## Finding the share of Ga replaced by Al at which Nb3Ga3N8 (Pm) reaches a set lattice parameter b

The task is to find the share of Ga replaced by Al at which Nb3Ga3N8 (Pm) has a lattice parameter b of 3.3200 Å, to within 0.0030 Å. I use PBE in VASP for the runs. The available settings are 0, 33.3, 66.7 and 100 %. I cannot run the calculation at any other value.

Starting at 0 %, I get 3.3440 Å. Because the first run, at the end of the range, gave a value that was too high, I could only move in one direction. I chose 33.3 % and obtained 3.3262 Å.

Still short of the target, I go further in the same direction, to 66.7 %, which gives 3.3107 Å. This search found no setting within the tolerance. The target, 3.3200 Å, lies between the results of the neighbours 33.3 % and 66.7 %. I keep 33.3 % as the closest, with 3.3262 Å, and a linear estimate between the two gives about 47 %.